The task is to set the shear strain between [110] and [001] so that the mean nearest-neighbour distance of Ni (fcc) is 2.477 Å, give or take 0.001 Å. We use MACE-MPA-0 calculations in MACE 0.3.16. The runs are limited to 0, +0.75, +1.5 and +2.25 %.

We begin with a run at +0.75 %. It gives 2.483 Å. This is too high. One run does not show which way to go. So we make a second run at 0 %. It gives 2.490 Å. We draw a straight line through the last two results. It meets the target at about +1.39 %. So we run at +1.5 %, the closest available setting, and get 2.477 Å. This is within the tolerance, and the search is finished.